# Search over the biaxial strain in the (0001) plane for a target mean nearest-neighbour distance of Si5Sn (P3m1)

For Si5Sn (P3m1), the biaxial strain in the (0001) plane giving a mean nearest-neighbour distance of 2.384 Å (within 0.001 Å) is determined by a series of PBEsol runs in VASP. Calculations are available for -2.4, -1.2, 0, +1.2 and +2.4 % only.

At +2.4 %, the first run yields 2.398 Å.

So far the value is too high. +1.2 % is tried next, since stretching a crystal usually moves its atoms apart. It gives 2.391 Å.

The target is estimated at about 0.0 % by a straight line through the last two points. A run at 0 %, the nearest available setting, gives 2.384 Å.

With this, the tolerance is satisfied. In total, three runs were made.